The question addressed is at which strain along [100] under uniaxial stress the density of TaNbB2 (Amm2) reaches 10.87 g/cm³, within 0.01 g/cm³. This is answered by PBEsol calculations in VASP 6.6.1. For this question, results can be obtained at 0, +1, +2 and +3 % only.

A first run was made at 0 %, giving 10.99 g/cm³. With the value so far being too high, the search is moved towards +2 %, because stretching a crystal usually lowers its density. This run gives 10.87 g/cm³. The value is accepted, since it falls within the tolerance of the target. The search ends after two runs.